The aim is to find the biaxial strain in the (001) plane for which GeO2 (rutile) has an in-plane stress of 5.7 GPa, to within 0.6 GPa. Calculations with PBE, carried out in VASP, serve this purpose. For this purpose, computations are limited to the values -2, -1, +1 and +2 %.

The first run, at -1 %, gives -3.3 GPa.

It is known that more stretching needs more tensile stress. As the value at this stage is too low, the search proceeds to +2 %, which gives 5.4 GPa. The target is thereby reached within the tolerance, and the search closes after two runs.